### Finding a crystal with a chosen minimum direct gap among crystals of space group Cm

Which of 16 crystals of space group Cm had a minimum direct gap of 2.04 eV, within 0.10 eV? To find out, we calculated the minimum direct gap of one candidate at a time, using rSCAN in GPAW 26.7.0. As a first step, done beforehand, the crystal structures had been relaxed with PBE. We already had the mean atomic mass of all candidates, as shown in the table below.

```
candidate,mean atomic mass (u)
Ga3In2As2P3,68.2
ZnGeSn2O4,54.9
Al5BP6,27.6
ZnCd3Te2Se2,102.0
AlGaIn2N4,47.8
Ca4LiGaAs4,53.7
Y2HfTiO7,46.9
Al3Ga2As3P2,50.7
AlGaO3,28.9
SiGe2SnS5,50.3
Al3Ga3Bi2Sb3As,95.7
Ge2TeS,76.2
AlIn2As2P,72.9
CaSiGe2S5,41.5
ZnIn4SiN6,53.1
Al3Ga2Sb2As3,68.9
```

Among crystals of space group Cm, a higher mean atomic mass had mostly gone together with a smaller minimum direct gap in earlier results. This pattern helped us decide which candidate to try.

We started with AlGaO3. Its minimum direct gap was 3.80 eV. Since the value was too high, the next candidate needed a higher mean atomic mass. We took ZnGeSn2O4 (54.9 u), which gave 2.07 eV. The value lay within the tolerance, so this crystal was the one, and the search was complete after two runs.